**Finding the shear strain between [001] and [100] that gives Ga2In2Te3Se (Pmm2) a set mean nearest-neighbour distance**

The task was to find the shear strain between [001] and [100] that brought the mean nearest-neighbour distance of Ga2In2Te3Se (Pmm2) to 2.8336 Å, within 0.0040 Å. Calculations were done with r2SCAN in VASP. The available runs covered 0, +1.5, +3 and +4.5 % and no other settings.

A first run at 0 % gave 2.9165 Å. Because the first run, at an extreme setting, already gave a value that was too high, the search could only move in one direction. +1.5 % came next and gave 2.8950 Å. A straight line through the last two runs reached the target at about +5.8 %. The nearest available setting was +4.5 %, which gave 2.8350 Å. The value was within the tolerance, which ended the search.